The elastic constant C44 should be 12.6 GPa, within 1.0 GPa. Candidates: 9 crystals of three elements, calculated in turn with PW91 in VASP 6.6.1. The candidates and their mean nearest-neighbour distances, as found in earlier calculations, are as follows.

```
candidate         structure  mean nearest-neighbour distance (Å)
CsCdCl3    cubic perovskite                               2.8807
Si6GeSn                 R3m                               2.4242
MgZnSe2                R-3m                               2.7081
Na3AuO                Pm-3m                               2.4983
AlB2N3                I-4m2                               1.6545
RbCdCl3    cubic perovskite                               2.8581
Mg2AsH               P4/mmm                               2.2917
KCdCl3     cubic perovskite                               2.8449
ScInSe3            P6_3/mmc                               2.6848
```

Among crystals of three elements, a larger mean nearest-neighbour distance has mostly gone with a lower elastic constant C44 in earlier results. The search uses this to pick candidates. The first candidate is Mg2AsH. Its elastic constant C44 comes out as 24.3 GPa. The result is too high. Moving to a larger mean nearest-neighbour distance, Si6GeSn at 2.4242 Å gives 47.3 GPa. The result for Si6GeSn moved away from the target, against the rule of thumb. Mean nearest-neighbour distance is not all that counts. The search continues. To bring the value down, ScInSe3 is chosen for its larger mean nearest-neighbour distance (2.6848 Å). Result: 21.0 GPa. A straight line through the last two results puts the target at a mean nearest-neighbour distance of about 2.7680 Å. Nearest remaining: MgZnSe2 (2.7081 Å), which gives 13.4 GPa. This crystal meets the target within the tolerance. The search stops here.